**A target Sommerfeld coefficient among crystals of two elements**

Calculations with PBEsol+DMFT in w2dynamics are run on 11 crystals of two elements in turn. The aim is a Sommerfeld coefficient of 22.70 mJ/(K²·mol of atoms). The tolerance is 2.00 mJ/(K²·mol of atoms). PBEsol was used for an earlier relaxation of the crystal structures. DMFT describes the paramagnet at 600 K. The following table lists the quasiparticle mass enhancement of each candidate. These values come from earlier calculations.

| candidate | structure | mass enhancement |
|---|---|---|
| CoAg | P4/mmm | 10.7 |
| CoAg | R-3m | 5.7 |
| CrRh3 | Cu3Au type | 2.4 |
| AgRu | R-3m | 1.5 |
| GaCo | CsCl type | 1.5 |
| Ru3As | Pm-3n | 1.3 |
| CoPt | P4/mmm | 2.7 |
| CrPt | P4/mmm | 2.8 |
| Fe2S3 | R-3c | 1.3 |
| RuSn | P6/mmm | 1.4 |
| FeSe | NiAs type | 3.2 |

In earlier results for crystals of two elements, the quasiparticle mass enhancement and the Sommerfeld coefficient mostly rise together. Candidates with a larger quasiparticle mass enhancement are therefore expected to have a larger Sommerfeld coefficient. This guides the choice. The first candidate is CoAg (P4/mmm). Its Sommerfeld coefficient comes out as 57.25 mJ/(K²·mol of atoms). This result is too high. The next candidate therefore has a smaller quasiparticle mass enhancement. It is CoAg (R-3m), with a quasiparticle mass enhancement of 5.7. Its result is 46.80 mJ/(K²·mol of atoms). The result lies above the target. The search moves to a smaller quasiparticle mass enhancement. The next candidate is CrRh3, with 2.4. It yields 7.46 mJ/(K²·mol of atoms). The linear estimate through the last two points is a quasiparticle mass enhancement of about 3.7. No remaining candidate matches it exactly. FeSe is nearest, at 3.2, and gives 23.52 mJ/(K²·mol of atoms). This crystal is the one that was looked for. The search ends here.